# Screening sheets that contain chlorine for a chosen electron affinity

The question here is which of 12 sheets that contain chlorine has an electron affinity of 2.72 eV, within 0.10 eV. We calculate the electron affinity one candidate at a time with LDA in GPAW 26.7.0. These calculations use structures that were relaxed with a different method, PBE+D3(BJ).

Here is the band gap for each candidate, known from earlier calculations:

| candidate | form | band gap (eV) |
|---|---|---|
| MgCl2 | 2 layers | 5.6 |
| ZnCdCl4 | 3 layers | 3.6 |
| InAgCl4 | 2 layers | 1.7 |
| AlAgCl4 | single layer | 3.0 |
| LiGaCl4 | single layer | 3.1 |
| CdHgCl4 | 2 layers | 2.4 |
| MgZnCl4 | single layer | 4.3 |
| YCl3 | 2 layers | 4.5 |
| BiClO | 2 layers | 2.5 |
| ZnCd2Cl6 | 2 layers | 3.7 |
| TiCdCl6 | 2 layers | 1.9 |
| ZrTiN2Cl2 | 2 layers | 1.0 |

Earlier results for sheets that contain chlorine show that those with a larger band gap mostly have a smaller electron affinity, and we use this to guide the choice.

1. Our first choice is MgZnCl4, and we get 3.76 eV.
2. Too high. MgCl2, whose band gap is 5.6 eV, is larger in band gap and gives 2.76 eV.

That settles it: this is the crystal we were looking for, found after two runs.